### Search over pressure for a chosen volume per atom of MnZn3Te3Se (Amm2)

At which pressure does the volume per atom of MnZn3Te3Se (Amm2) come to 27.3 Å³, within 0.1 Å³? Calculations with PET-OMat-S in UPET answer this. No values are stored for settings other than 0, 1, 2 and 4 GPa.

First, at 1 GPa: 27.9 Å³. It is known that pressure lowers the volume per atom. With the current value too high, the next setting is 4 GPa, and it gives 26.4 Å³. A straight line through the last two runs reaches the target at about 2.2 GPa. The nearest available setting is 2 GPa, which gives 27.3 Å³. That result is close enough to 27.3 Å³, and the search stops after three runs.